# TaVSiC (R3m): adjusting strain along [0001] under uniaxial stress to obtain a required density

For TaVSiC (R3m), the question is which strain along [0001] under uniaxial stress yields a density of 8.906 g/cm³, within 0.004 g/cm³. The answer is sought through PET-MAD-S 1.6 calculations performed with UPET. Results can be obtained at -2, -1, 0, +1 and +2 %. Intermediate or additional settings are not available.

Starting at 0 %, the value obtained is 8.932 g/cm³.

At this stage the result is too high. It is known that stretching a crystal usually lowers its density. The search therefore moves to +2 %, where the value is 8.887 g/cm³.

A linear estimate from the last two results places the target near +1.2 %. At +1 %, the closest setting available, the value is 8.908 g/cm³.

This meets the target within the tolerance. The search concludes after three runs.

All runs are summarised in the following table in chronological order.

| strain (%) | density (g/cm³) |
|---|---|
| 0 | 8.932 |
| 2 | 8.887 |
| 1 | 8.908 |